There are 8 crystals that contain selenium to choose from. The target is an effective electron mass of 0.6 mₑ, with a tolerance of 0.1 mₑ. The candidates are calculated one after another with BLYP in VASP 6.6.1. The atomic positions and cells were relaxed with PBEsol beforehand.

Earlier calculations give the band gap for every candidate. We collect them in the following table.

```
candidate      structure  band gap (eV)
YCuSe2            P2_1/c          0.954
P2Se5               Fdd2          0.477
La2CuAgSe4          Pma2          1.118
MnZn3Te3Se          Amm2          0.427
NaLiGa2Se4        C222_1          1.940
LiGaSeS           Pmn2_1          0.745
La4Cu2AgAuSe8         P2          1.112
NaLiIn2Se4        C222_1          1.512
```

Among crystals that contain selenium, a larger band gap mostly goes with a smaller effective electron mass. This is known from earlier results. It helps us choose the next candidate.

First, YCuSe2 is calculated. The result is 0.3 mₑ.

The last result is below the target. So I looked for a smaller band gap. P2Se5 has a band gap of 0.477 eV and gives 0.5 mₑ.

The target of 0.6 mₑ is met within the tolerance. The search over crystals took two runs.